The question here is which of 10 crystals that contain arsenic has a band gap of 1.85 eV, to within 0.08 eV. I calculated the band gap of the candidates one after another with PBE0, using the unnamed plane-wave code.

The mean atomic mass of each candidate is already known and is listed in the table below.

```json
[
  {"candidate": "Ga3BAs4", "structure": "Pmm2", "mean atomic mass (u)": 65},
  {"candidate": "InAs", "structure": "wurtzite", "mean atomic mass (u)": 95},
  {"candidate": "TlAsS2", "structure": "P2_1/c", "mean atomic mass (u)": 86},
  {"candidate": "CdGeAs2", "structure": "I-42d", "mean atomic mass (u)": 84},
  {"candidate": "GaAl3As4", "structure": "Amm2", "mean atomic mass (u)": 56},
  {"candidate": "InAs", "structure": "zinc blende", "mean atomic mass (u)": 95},
  {"candidate": "Ga3BAs4", "structure": "Amm2", "mean atomic mass (u)": 65},
  {"candidate": "CdSnAs2", "structure": "I-42d", "mean atomic mass (u)": 95},
  {"candidate": "AlAs", "structure": "wurtzite", "mean atomic mass (u)": 51},
  {"candidate": "GaAlAs2", "structure": "R3m", "mean atomic mass (u)": 62}
]
```

Among crystals that contain arsenic, a higher mean atomic mass has in earlier calculations mostly gone together with a smaller band gap, and I relied on this to choose the next candidate.

The search opened with AlAs, which yielded 3.07 eV.

This is too high, so I turned to a crystal with a higher mean atomic mass: CdGeAs2, whose mean atomic mass is 84 u. It gave 0.99 eV.

With the result too low, I selected Ga3BAs4 (Pmm2), which has a lower mean atomic mass of 65 u. It yielded 1.85 eV.

The crystal thus meets the criterion, and the search was complete after three runs.